The task was to determine at which strain along [001] under uniaxial stress SiO2 (rutile) has a band gap of 8.038 eV to within 0.030 eV. I answered it with G0W0@PBE runs in VASP. All structures used here had first been relaxed with PBEsol. In this setup, runs are possible only at 0, +1, +2 and +3 %.

At 0 %, the first result was 8.218 eV.

Because the first result was too high at the extreme setting, only one side of the range is left to search. I took +1 % next and obtained 8.020 eV.

The result lies within the tolerance of the target, so no further runs are needed.